Adjusting share of Ti replaced by Nb to reach a specified lattice parameter c in TiB2 (P6/mmm)

At which share of Ti replaced by Nb does the lattice parameter c of TiB2 (P6/mmm) reach 3.22 Å, within 0.01 Å? Calculations with PET-OMAD-S in UPET are used to find it. No settings other than 0, 33.3, 66.7 and 100 % can be run.

The search begins at 66.7 %, which gives 3.26 Å.

The value is too high, and a single point gives no direction. A second run at 100 % gives 3.29 Å.

From the last two runs, a linear estimate gives roughly 22 %. The closest setting that can be used is 33.3 %. It yields 3.22 Å.

This matches the target within tolerance. Three runs in total.